Selecting among crystals of space group C2/m that contain oxygen by effective hole mass

Which of 13 crystals of space group C2/m that contain oxygen reaches an effective hole mass of 1.431 mₑ, to within 0.090 mₑ? Candidates are calculated in turn with r2SCAN in VASP. The following table collects the minimum direct gap of each candidate from earlier calculations.

\begin{tabular}{lr}
\hline
candidate & minimum direct gap (eV) \\
\hline
ScInO3 & 3.60 \\
Zn2As2O7 & 3.12 \\
LiGaSiO4 & 4.37 \\
Sn2SO5 & 3.18 \\
La2ScAlO6 & 4.58 \\
In2CoAg3O6 & 1.37 \\
ZnSn2O3 & 1.99 \\
Al4GeO8 & 4.82 \\
InCu7O4 & 0.70 \\
ScGaO3 & 4.63 \\
Ca3V2O8 & 3.99 \\
Ga4GeO8 & 2.97 \\
ZrSi3O8 & 3.63 \\
\hline
\end{tabular}

For crystals of space group C2/m that contain oxygen, earlier results link a larger minimum direct gap with a larger effective hole mass in most cases, which indicates where to look next.

First, Ga4GeO8 is calculated, giving an effective hole mass of 3.186 mₑ. This is too high, so a crystal with a smaller minimum direct gap is next: InCu7O4, with 0.70 eV. It gives 1.487 mₑ. The search therefore ends here, with this crystal as the one sought.